Which of 10 crystals that contain zinc has a minimum direct gap of 1.02 eV, within 0.20 eV? To find out, I calculated the minimum direct gap for one candidate at a time. I used r2SCAN in VASP.

We begin with known values. The following table gives the formation energy of each candidate from earlier calculations.

```
candidate   structure  formation energy (eV/atom)
ZnF2         fluorite                      −2.474
Zn3CdO4          R-3m                      −1.452
MgZn2CdS4        P3m1                      −1.077
Mg5Zn2O7         Immm                      −2.619
HfZnAl2N4          Pm                      −1.350
ZnGeO3            R-3                      −1.794
Zn5TeSe2S2      I-4m2                      −0.814
Zn2CdO3        Cmc2_1                      −1.504
Zn3Te2Se         C222                      −0.475
SrZnF4         Cmc2_1                      −3.414
```

Among crystals that contain zinc, a higher formation energy mostly goes with a smaller minimum direct gap. This is known from earlier results. It helps us choose the next candidate.

The first candidate is Mg5Zn2O7. Its minimum direct gap comes out as 3.55 eV. Since the value is too high, the search moves to a higher formation energy. The next candidate is MgZn2CdS4, with −1.077 eV/atom. It gives 2.19 eV. This is too high. The next choice is Zn3Te2Se, which has a higher formation energy of −0.475 eV/atom. Its result is 0.92 eV. This crystal meets the target. No further candidates need to be checked.